### The volume per atom of SiO2 (P3_121) as a function of the biaxial strain in the (0001) plane

The task is to find the biaxial strain in the (0001) plane that brings the volume per atom of SiO2 (P3_121) to 12.450 Å³, within 0.060 Å³. Each run is a calculation with PBE in CP2K 2026.2. Only the settings -2.4, -1.2, 0, +1.2 and +2.4 % can be computed. Values between them are not available.

The search starts at 0 %, which gives 12.996 Å³. So far the result is too high. It is known that stretching a crystal usually gives it more volume. The search therefore moves to −1.2 %. The value there is 12.726 Å³. The last two runs define a straight line. It meets the target at roughly −2.4 %. The closest setting available is −2.4 %, with a result of 12.461 Å³. This is within the tolerance. No further run is needed.